For AlGaSbP (P3m1), the question is at which thickness of a film with (11-20) faces the minimum direct gap reaches 1.6 eV, within 0.1 eV. Calculations with PBEsol in Quantum ESPRESSO answer it one run at a time. The calculations can only be carried out at a fixed set of settings, namely 4.1, 8.2, 12.3 and 16.4 Å.

A first calculation at 16.4 Å yields 0.4 eV. The first run already used a setting at one end of the available range, and its result came out too low. That leaves only settings on one side to try, so the next run uses 12.3 Å. It gives 0.7 eV. The direction was right and the step too small. At 4.1 Å, further along, the result is 1.6 eV. This is close enough to the target of 1.6 eV, so the search stops after three runs.